### A screen of crystals that contain tin for a chosen density

The task was to find a crystal with a density of 3.27 g/cm³, within 0.20 g/cm³, among 12 crystals that contain tin. Calculations used PBEsol in SIESTA, one crystal after another. For each candidate, the mean atomic mass was known in advance. The table gives it.

```
candidate  structure  mean atomic mass (u)
NiCuSn2        P-3m1                    90
GeSn2C         P-4m2                    81
CoPdSn2         Pnnm                   101
InAgSn            Cm                   114
Ge2SnTe3       P-3m1                   108
CaMoSnO6        P312                    39
ZrSnPb2S6         Cm                    82
SnO2             R32                    50
Cu3Pd3Sn2       Pmm2                    93
Ge2SnTe3          Cm                   108
Ag2AuSn        F-43m                   133
SnPbSeS           C2                   109
```

For crystals that contain tin, earlier data linked mean atomic mass and density. A higher mean atomic mass mostly came with a higher density. That guided which candidate we tried. First came InAgSn. Its density was 7.78 g/cm³. Above the target. A crystal with a lower mean atomic mass was needed. We took SnO2 (50 u), which gave 3.24 g/cm³. That result lay within the tolerance. This was the crystal looked for, found after two runs.